**Finding the strain along [100] under uniaxial stress that gives ScAl2GaN4 (P4mm) the desired band gap**

At which strain along [100] under uniaxial stress does the band gap of ScAl2GaN4 (P4mm) come to 0.70 eV, within 0.01 eV? The question was answered with PBE calculations carried out in Quantum ESPRESSO. Runs are available at -3, -2, -1 and 0 % and at no other settings, which means the setting in question can only be one of these.

The initial run is made at 0 % and gives 0.81 eV. The first run sat at one end of the available settings, and its value came out too high. That left settings on one side only, so the search moved to -1 %, which gave 0.76 eV. A linear estimate from the last two results places the target near -2.2 %. The closest setting available is -2 %, where the value is 0.70 eV. Since the value is within the tolerance, the search ends at this run, having used three runs in total.